## Locating the strain along [001] under uniaxial stress at which AlCo (CsCl type) attains a given transverse strain

We sought the strain along [001] under uniaxial stress at which the transverse strain of AlCo (CsCl type) reaches 0.44 % to within 0.06 %, using PBEsol calculations in the unnamed code. Runs are available at -2, -1, +1 and +2 % and at no other settings.

We began at −2 %, which yielded 0.58 %.

The current result was too high, and given that a crystal that is stretched in one direction usually shrinks across it, the appropriate next setting was −1 %. This run returned 0.29 %.

No setting met the tolerance. The target of 0.44 % lies between the results for −2 % and −1 %, which are neighbouring settings, but neither result is close enough. The nearer of the two is −2 %, with 0.58 %, and linear interpolation between them places the target at about −1.5 %.